At what biaxial strain in the (010) plane does the density of LuYTa2O8 (P2) reach 8.495 g/cm³, to within 0.020 g/cm³? We answer this with calculations using r2SCAN in VASP. The set of available settings is limited to -2.4, -1.2, 0, +1.2 and +2.4 %.

The first run, at 0 %, gives 8.597 g/cm³.

The value so far is too high. Since stretching a crystal usually lowers its density, the next setting should be +1.2 %, which gives 8.496 g/cm³.

This result is close enough to the target, so no further runs are needed.